Using r2SCAN in VASP 6.6.1, we looked for the biaxial strain in the (010) plane at which the strain normal to the plane of Sn4TeSe3 (Cmmm) comes to -0.12 %, allowing a deviation of 0.03 %. The available runs are restricted to -2.4, -1.2, +1.2 and +2.4 %, and intermediate settings were not computed.

We started at -1.2 %, which gives 0.16 %.

Given that a crystal that is stretched in a plane usually gets thinner across it, a value that is too high points toward +2.4 %, and the run there gave -0.30 %.

From a straight line through the two latest points, the target should lie at about +1.0 %. The closest setting, +1.2 %, gives -0.13 %.

That is close enough to the target, -0.12 %, and the search stops here after three runs.